For ScAlN2 (R-3m), which strain along [11-20] under uniaxial stress gives a minimum optical phonon frequency of 208 cm⁻¹ within 2 cm⁻¹? Calculations with r2SCAN in the unnamed plane-wave code decide. The admissible settings are 0, +1, +2 and +3 %, and no others.

First run, at +1 %: 213 cm⁻¹.

Since the value is too high and one run cannot show the direction, the next run is at +2 %. It gives 205 cm⁻¹.

Between +1 % and +2 % there is no further setting, and the target of 208 cm⁻¹ lies between their results. Neither result is within the tolerance. The best available is +2 %, which gives 205 cm⁻¹. Interpolating linearly gives an estimate of about +1.6 % for the target.